For YPtBi (half-Heusler), the strain along [001] under uniaxial stress is varied until the density is within 0.01 g/cm³ of 11.14 g/cm³. All runs use MACE-MPA-0+D3(BJ) in MACE. Runs exist for -0.8, 0, +0.8 and +1.6 % only. Other settings are not covered.

Starting value: 11.11 g/cm³ at 0 %. Value so far: too low. Physically, stretching a crystal usually lowers its density. The search therefore moves to -0.8 %, with the result 11.14 g/cm³. This value meets the target within the tolerance, and the search is finished after two runs.